The question is which biaxial strain in the (0001) plane brings the density of SiGe4SnN8 (R3m) to 6.47 g/cm³, within 0.01 g/cm³. It is answered by r2SCAN calculations carried out with the unnamed plane-wave code. Runs are available at -1, -0.5, 0, +0.5 and +1 % and at no intermediate or further settings.

The first calculation is done at +1 % and gives 6.31 g/cm³. So far the result is too low. From physics, stretching a crystal usually lowers its density. Accordingly, +0.5 % was run next, and it gave 6.36 g/cm³. A straight line through the last two runs reaches the target at about −0.60 %. The nearest available setting is −0.5 %, which gives 6.47 g/cm³. The result is within the tolerance, which ends the search. In total, three runs were needed.